We sought the share of Ba replaced by Sr at which the density of Ba2ScNbO6 (P4/mmm) reaches 5.9 g/cm³, within 0.1 g/cm³. The density was calculated with PBE in Quantum ESPRESSO. Only 0, 25, 50, 75 and 100 % are available as settings for the runs.

We started at 100 %. This gives 5.0 g/cm³. An extreme setting was tried first. It gave a value that was too low, which left settings on one side only. The second run, with 50 %, gave 5.4 g/cm³. The step was in the right direction but too short. A run at 25 % gives 5.7 g/cm³. The linear estimate is 8 %. The nearest setting we can use is 0 %. It gives 5.9 g/cm³. The result is close enough to 5.9 g/cm³, so no further runs were needed.

We list the runs in the table below. They appear in the order in which they were made.

| share replaced (%) | density (g/cm³) |
|---|---|
| 100 | 5.0 |
| 50 | 5.4 |
| 25 | 5.7 |
| 0 | 5.9 |